### Share of Sc replaced by Al as a route to a target lattice parameter c in Y2Sc3InN6 (C2/m)

For Y2Sc3InN6 (C2/m), we seek the share of Sc replaced by Al at which the lattice parameter c comes to 5.500 Å within 0.010 Å, using PET-OMat-S calculations in UPET. Calculations are available only at 0, 33.3, 66.7 and 100 %, so the answer must be chosen from these settings.

The first run, at 66.7 %, gives 5.663 Å. The value is too high so far, and the direction of change is not yet known, so 0 % is tried next. The result is 5.759 Å.

Because the value moved the wrong way, the direction is reversed and 100 % is tried, giving 5.495 Å. The result is within the tolerance, which ends the search after three runs.